The question considered here is which biaxial strain in the (110) plane brings the band gap of KNaNbSbO6 (F-43m) to 2.00 eV, to within 0.04 eV. It is answered by calculations in VASP with PBE. Runs were possible at -1.5, 0, +1.5 and +3 % only, and the discussion below is confined to these settings.

A first run is made at 0 %, yielding 2.24 eV. This value is above the target, and a single run does not reveal in which direction the setting should change. A second calculation is therefore made at +1.5 %, giving 1.98 eV. This lies within the tolerance, and the search therefore ends after two runs.